Adjusting the biaxial strain in the (001) plane to reach a required volume per atom of BaSrF4 (P4/nmm)

For BaSrF4 (P4/nmm), the biaxial strain in the (001) plane is sought at which the volume per atom comes to 16.60 Å³ (within 0.01 Å³). Calculations with LDA in SIESTA were used for this. Runs can only be performed at the following settings: -0.5, 0, +0.5 and +1 %.

The first run, at +0.5 %, gives 16.69 Å³. The value so far is too high. Since stretching a crystal usually gives it more volume, the next run uses 0 %, which gives 16.60 Å³. This falls within the tolerance, so the search is complete after two runs.